Target: a formation energy of -2.21 eV/atom, within 0.09 eV/atom, among 10 crystals that contain germanium. Candidates are calculated one at a time with SevenNet-l3i5 in SevenNet.

Earlier calculations give the following values of volume per atom for the candidates.

```
candidate          structure  volume per atom (Å³)
Cr3Fe3Ge2               Amm2                  12.0
SrCu2Ge2              I4/mmm                  18.9
GeBiSbTe4                 P2                  34.0
CuGeP2                 I-42d                  19.2
Ge2BiSbTe5                P1                  33.3
Sr2SiGeO6               Pmma                  10.8
SrGeO3      cubic perovskite                  11.5
GePb2C                 P-4m2                  26.0
LiNbGeO5                Pnma                  12.8
ZrHfTiGeO8                P2                  12.9
```

Guide for the choice: in earlier results on crystals that contain germanium, those with a larger volume per atom mostly had a higher formation energy.

First candidate: GePb2C. Its formation energy is 0.96 eV/atom. Too high. Next is SrGeO3, with the smaller volume per atom of 11.5 Å³, giving -2.19 eV/atom. With a target of -2.21 eV/atom, this crystal meets the criterion, and no further crystals are needed.